The aim is to find the pressure at which the mean nearest-neighbour distance of Rb2O (antifluorite) reaches 2.836 Å, to within 0.003 Å. Calculations with PBEsol in Quantum ESPRESSO are used for this. The available settings are limited to 0, 0.5, 1, 1.5 and 2 GPa.

The search starts at 0 GPa, which gives 2.896 Å. So far the value is too high. It is known that pressure usually brings the atoms closer together. Accordingly, 1 GPa is tried next and gives 2.864 Å.

Drawing a straight line through the last two results gives about 1.88 GPa, so the next run is at 2 GPa, the nearest setting. It gives 2.836 Å. That is close enough to 2.836 Å, and the search finishes here.